## Finding the biaxial strain in the (0001) plane that gives Li2TaNbO6 (R3) a chosen band gap

Here we search for one setting. What biaxial strain in the (0001) plane brings the band gap of Li2TaNbO6 (R3) to 3.489 eV? We accept any result within 0.004 eV. The runs use VASP 6.6.1 with PBEsol. The available settings are -1.6, -0.8, 0, +0.8 and +1.6 %. No values in between can be computed here.

The first run is at +1.6 %. It gives 3.430 eV. The first run sat at the edge of the available settings. Its result was too low, so every remaining candidate lies on one side. We try 0 % and get 3.477 eV. We are closer, yet not there. Going further, to -0.8 %, we get 3.497 eV. None of the settings gives a result within the tolerance. The target of 3.489 eV is bracketed by the neighbours -0.8 % and 0 %. Of these, -0.8 % comes closest, with 3.497 eV. If we join the two results by a straight line, the target sits at about -0.48 %.